Locating the biaxial strain in the (001) plane at which TaNbMo2P4 (Amm2) attains a target volume per atom

Calculations with r2SCAN, performed in GPAW, are used to determine the biaxial strain in the (001) plane at which the volume per atom of TaNbMo2P4 (Amm2) equals 15.176 Å³ to within 0.040 Å³. Calculations are available only at the following settings: -1.5, 0, +1.5 and +3 %.

The search begins at +1.5 %, where the result is 15.450 Å³. So far the value is too high. It is known that stretching a crystal usually gives it more volume. The search therefore moves to 0 %, and the result is 15.184 Å³. This value satisfies the tolerance, and the search therefore ends.